This search looks for the biaxial strain in the (010) plane that brings the volume per atom of Ga2B3N5 (Cm) to 7.610 Å³ within 0.020 Å³, using VASP with PBEsol. Only the following settings are available for runs: -1.5, -0.75, 0, +0.75 and +1.5 %.

We start at -0.75 % and get 7.710 Å³.

The result so far is too high. Since stretching a crystal usually gives it more volume, the next run moves to -1.5 %, which gives 7.620 Å³. That is close enough to 7.610 Å³, and the search ends after two runs.